This search determines the biaxial strain in the (001) plane that brings the density of ZrTiCrN3 (Imm2) to 6.17 g/cm³, within 0.02 g/cm³. Calculations use PBE and are performed in Quantum ESPRESSO. Runs are available only at the following settings: -2, -1, 0, +1 and +2 %.

Run 1, at 0 %: 6.25 g/cm³. Because stretching a crystal usually lowers its density, and the value obtained so far is too high, the search moves to +1 %. This run gives 6.18 g/cm³. The tolerance is met. No further runs are made.